For BeO (wurtzite), the question was at which biaxial strain in the (0001) plane its minimum direct gap would equal 7.54 eV, to within 0.01 eV. Runs with PBE in VASP 6.6.1 were made to answer it. Only the settings -1.5, -1, -0.5 and 0 % were available for the runs.

The search began at 0 %, which gave 7.44 eV. At the outermost setting the value was too low. This left the settings on one side only, and of these -0.5 % was taken next. It gave 7.54 eV. This was within the tolerance, and the search ended there.